Searching crystals that contain antimony for a target maximum zone-centre phonon frequency without LO shift

This section describes a search over 11 crystals that contain antimony. The target is a maximum zone-centre phonon frequency without LO shift of 187.94 cm⁻¹, with a tolerance of 20.00 cm⁻¹, and each maximum zone-centre phonon frequency without LO shift is computed with r2SCAN in the unnamed plane-wave code, one candidate at a time. We start from results that are already available. Earlier calculations give the following values of mean nearest-neighbour distance for the candidates.

| candidate | structure | mean nearest-neighbour distance (Å) |
|---|---|---|
| CaCuSb | P6_3/mmc | 2.8008 |
| Al3Ga3SbAs5 | P3m1 | 2.4682 |
| GaBSb2 | C2/m | 2.6141 |
| InAuPdSb | P3m1 | 2.7646 |
| Ga2SbAs | P-4m2 | 2.5286 |
| GaAlSb2 | R3m | 2.6620 |
| NbAl2SbO8 | Cm | 1.8550 |
| GaB2Sb3 | P3m1 | 2.3347 |
| Ga4Sb3As | P3m1 | 2.5776 |
| GaIn2Sb3 | I-4m2 | 2.7587 |
| GaIn2Sb2As | P3m1 | 2.6610 |

In crystals that contain antimony, as earlier results show, the maximum zone-centre phonon frequency without LO shift mostly decreases as the mean nearest-neighbour distance becomes larger. This served as our guide in the search. The search begins with Ga4Sb3As. Its maximum zone-centre phonon frequency without LO shift is 249.68 cm⁻¹. Too high, so we move to a larger mean nearest-neighbour distance. The candidate GaIn2Sb2As has 2.6610 Å and gives 212.87 cm⁻¹. The next candidate is chosen with a straight line through the last two results, which meets the target at a mean nearest-neighbour distance of about 2.7175 Å. This is closest to GaIn2Sb3 (2.7587 Å), which gives 204.30 cm⁻¹. That matches the target of 187.94 cm⁻¹, and the search stops after three runs.